# Search among crystals that contain ruthenium for a given density of states near the Fermi level

Sought: a crystal, out of 11 crystals that contain ruthenium, whose density of states near the Fermi level is within 0.1 states/eV per atom of 1.1 states/eV per atom. Method: r2SCAN. Program: the unnamed code. One candidate per run. The calculations used structures previously relaxed with PBE.

For all candidates the mean atomic mass is available in advance, as listed below.

| candidate | mean atomic mass (u) |
|---|---|
| Zr3VRu3Si2 (P-62m) | 76 |
| Al2RuB6 (R-3m) | 24 |
| Co3RuSi3Ge (R3) | 54 |
| Co2NiRu3 (P4/mmm) | 80 |
| Sr2TiRuO6 (P4/mmm) | 42 |
| FeRuBi2O6 (R3) | 67 |
| HfRuPb2O6 (P4/mmm) | 79 |
| NiCuRu (Fmm2) | 74 |
| Ni2RuSi6 (Immm) | 43 |
| Sr2RuSnO6 (P4/mmm) | 49 |
| Sr2HfRuO6 (C2/m) | 55 |

In earlier results for crystals that contain ruthenium, mean atomic mass and density of states near the Fermi level mostly rise together, with a higher mean atomic mass corresponding to a higher density of states near the Fermi level. Candidates are chosen accordingly.

The search begins with Co3RuSi3Ge, for which the calculated density of states near the Fermi level is 0.5 states/eV per atom.

Since the result falls short of the target, the search turns to Co2NiRu3, whose mean atomic mass is higher, at 80 u. Its result is 1.1 states/eV per atom.

With a deviation from 1.1 states/eV per atom inside the tolerance, this crystal is the one sought.